We look for the strain along [001] under uniaxial stress that gives TiAg (P4/nmm) a volume per atom of 16.72 Å³, within 0.01 Å³, using PBEsol calculations in Quantum ESPRESSO. The settings that can be run are 0, +0.75, +1.5 and +2.25 %, and nothing in between.

Starting at 0 %, the result is 16.63 Å³. So far the result is too low, and it is known that stretching a crystal usually gives it more volume. The search therefore continues with +0.75 % and obtains 16.65 Å³. Since the last step did not go far enough, we continue to +1.5 % and get 16.68 Å³. Taking a straight line through the last two points, the target falls at about +2.50 %. Running at the nearest setting, +2.25 %, gives 16.72 Å³. The target of 16.72 Å³ is now met within the tolerance, and the search is complete.